Our task concerns HgSe (zinc blende). We look for the share of Hg replaced by Zn at which its mean nearest-neighbour distance is 2.6281 Å, within 0.0100 Å. The calculations use LDA and run in GPAW. Only the following settings can be chosen for a run: 0, 25, 50, 75 and 100 %.

We begin at 25 %. The first run gives 2.4995 Å. The target is higher than this. With only one run, the direction is unknown. So we also calculate at 0 %, which yields 2.6291 Å. The result is close enough to the target of 2.6281 Å. We can stop the search now. For a finer answer, interpolate between the runs. This gives about 0.2 % for exactly 2.6281 Å.